**Search of crystals that contain aluminium for a crystal of given formation energy**

Which of 12 crystals that contain aluminium has a formation energy of -0.79 eV/atom, within 0.10 eV/atom? I calculate the formation energy one candidate at a time with LDA in ABINIT. I start from the volumes per atom of the candidates, which earlier calculations provide:

| candidate | structure | volume per atom (Å³) |
|---|---|---|
| AlN | zinc blende | 10.171 |
| Al2NiRh | Heusler | 12.204 |
| Ba2AlGaSi2H2 | Cm | 19.602 |
| Al2InN3 | I-4m2 | 11.624 |
| Li4AlGa3C4 | P-43m | 9.585 |
| Al4SbAs3 | I-42m | 23.667 |
| AlGa3O6 | R3 | 9.086 |
| ZnAl2Se4 | I-4 | 22.744 |
| HfAlAu2 | Heusler | 16.924 |
| NbAlO4 | Cmmm | 10.021 |
| Sr2VAlO6 | Fm-3m | 10.472 |
| ScAl2In3N6 | P31m | 13.087 |

For crystals that contain aluminium, earlier results show volume per atom and formation energy mostly rising together: a larger volume per atom usually means a higher formation energy. I pick candidates accordingly.

The first candidate is Al2InN3, and its formation energy comes out as -1.19 eV/atom.

The result is below the target. Next is Al2NiRh, whose volume per atom is larger at 12.204 Å³. It gives -0.86 eV/atom.

This crystal meets the target, which ends the search after two runs.